Which of the crystals of space group Cm that contain oxygen has the wanted density

Question: which of 13 crystals of space group Cm that contain oxygen has a density of 4.501 g/cm³, within 0.100 g/cm³? The density is calculated with SevenNet-l3i5 in SevenNet, one candidate at a time. Each candidate's mean atomic mass is known beforehand and listed below.

```
candidate       mean atomic mass (u)
Cd2HgO3                        78.90
Zr2Si2SO7                      31.89
Mg4GeSnSe4O4                   47.75
Zn3AlGa2In3O12                 42.81
Zn4CdSnO6                      49.05
MgZnCd4O6                      52.94
Mg2GeSnO6                      33.59
ZrSi2SnO8                      32.84
La2LuScO6                      59.37
HfTiNbVO8                      41.52
MgZn6CdO8                      41.06
HfTi2NbO8                      41.26
Rb6AlInO6                      53.61
```

Since a higher mean atomic mass has mostly meant a higher density for crystals of space group Cm that contain oxygen in earlier results, the next candidate is picked by its mean atomic mass. The search starts with MgZn6CdO8, which gives 5.280 g/cm³. The result is too high. Next comes Mg2GeSnO6, whose mean atomic mass is lower (33.59 u). It gives 4.557 g/cm³. This crystal is the one the search was looking for.